**Volume per atom screening across crystals that contain antimony**

Question: which of 11 crystals that contain antimony has a volume per atom of 17.077 Å³, within 0.600 Å³? Volume per atom was calculated one candidate at a time with rev-vdW-DF2 in VASP.

Known beforehand for each candidate is its mean atomic mass:

| candidate | structure | mean atomic mass (u) |
|---|---|---|
| Al2TlSbC | P4mm | 78 |
| AlGaB2Sb4 | Pmm2 | 76 |
| CrWSb2Cl2 | P-6m2 | 92 |
| Ge2Sb2O5 | P-3m1 | 52 |
| GeSb2Te3S | R3m | 104 |
| BiSb3Te6 | Pm | 134 |
| ScGe2SbTe5 | P3m1 | 106 |
| Pt2SnSb2Te6 | R3m | 138 |
| Ga3SbTe6 | R3m | 110 |
| TiSb2O6F2 | P-3m1 | 39 |
| Sb2AsS2 | C2/m | 77 |

Previous results for crystals that contain antimony say that a higher mean atomic mass mostly means a larger volume per atom, at least within this group. The search relies on that.

I started with GeSb2Te3S. Result: 28.860 Å³.

Since the value is too high, a lower mean atomic mass is needed. TiSb2O6F2, with 39 u, gives 14.161 Å³.

Linear estimate from the last two points: mean atomic mass about 52 u. Nearest candidate left: Ge2Sb2O5 at 52 u. Result: 14.752 Å³.

Too low. Moving to a higher mean atomic mass, I ran AlGaB2Sb4 (mean atomic mass 76 u) and got 23.806 Å³.

Nothing found. Going by the data collected and the rule the search follows, the window for mean atomic mass is 52 u to 76 u, and no remaining candidate sits inside it. The nearest value came from Ge2Sb2O5: 14.752 Å³.